Calculations with PBEsol in VASP serve to establish the biaxial strain in the (001) plane at which Sc2GaInS6 (Cm) attains an in-plane stress of -2.02 GPa, within 0.20 GPa. The available runs are restricted to the settings -2, -1, +1 and +2 %.

The search starts at +1 %, where the result is 0.84 GPa.

As the current value is too high and more stretching needs more tensile stress, the search moves to -2 %. The result there is -1.93 GPa.

The value is within the tolerance of the target, so the search stops here, after two runs in total.